Target: a volume per atom of 10.19 Å³ ± 0.01 Å³ for ZrTi4N5 (R-3m). The setting varied is biaxial strain in the (0001) plane, and each run is a MACE-MPA-0 calculation in MACE. The available settings are limited to -0.8, 0, +0.8 and +1.6 %.

A first calculation at 0 % returns 10.09 Å³. The value so far is too low. Since stretching a crystal usually gives it more volume, the next run used +1.6 %, which gave 10.28 Å³. The last two runs, joined by a straight line, point to about +0.84 %. Taking the nearest available setting, +0.8 %, gives 10.19 Å³. That lies close enough to 10.19 Å³, and the search stops after three runs.